Finding a crystal with a wanted minimum direct gap among crystals of four elements

The aim is to find, among 14 crystals of four elements, a crystal whose minimum direct gap is 2.536 eV within 0.100 eV. Each candidate is calculated in turn with PBEsol in SIESTA.

The table lists the formation energy for each candidate, taken from earlier calculations.

```
candidate,structure,formation energy (eV/atom)
Ge4PbTe2Se3,R3m,-0.2564
Mg3HgTe2S2,P3m1,-0.8730
BaSn2PbO6,Pmm2,-1.8430
LaLu2YO6,R32,-3.5411
ZrSnPb2O6,P4mm,-2.0304
Ba2ZrHfO6,Fm-3m,-3.5484
CdWPb2O6,Imm2,-1.6552
LaTlAsCl,R3m,-1.3126
HfSi2GeO8,Pm,-2.6152
LaY2AlO6,P3m1,-3.2708
Sr2ZrTiO6,P4mm,-3.5022
NaLiNb2Se6,R3,-0.7566
Zr2HfSiO8,Amm2,-3.2008
Mg4Te2SeS,Cm,-1.0359
```

For crystals of four elements, earlier results show that the minimum direct gap is mostly smaller when the formation energy is higher, so the next candidate is chosen with that in mind.

1. The first calculation, for Mg4Te2SeS, gives 1.584 eV.
2. Since the value is too low, ZrSnPb2O6 follows, with its lower formation energy of −2.0304 eV/atom. The result is 2.529 eV.

It is therefore the crystal that was sought, and no further candidates need checking.